Search for the strain along [001] under uniaxial stress that gives Mn6GeSnC2 (P4/mmm) the wanted volume per atom

Here the question is at what strain along [001] under uniaxial stress the volume per atom of Mn6GeSnC2 (P4/mmm) comes to 11.55 Å³ within 0.01 Å³, and it is answered by PBE calculations run in GPAW. At 0, +1, +2 and +3 %, and at no other setting, runs could be performed.

A value of 11.39 Å³ is obtained in the first run, at 0 %. It is known that stretching a crystal usually gives it more volume. With the current value too low, +1 % is chosen next and yields 11.47 Å³. Next, +2 % is chosen as the available setting nearest to +2.0 %, where a straight line through the last two results meets the target. It gives 11.55 Å³. Since this is within the tolerance, no further runs are needed, and the search is complete after three runs.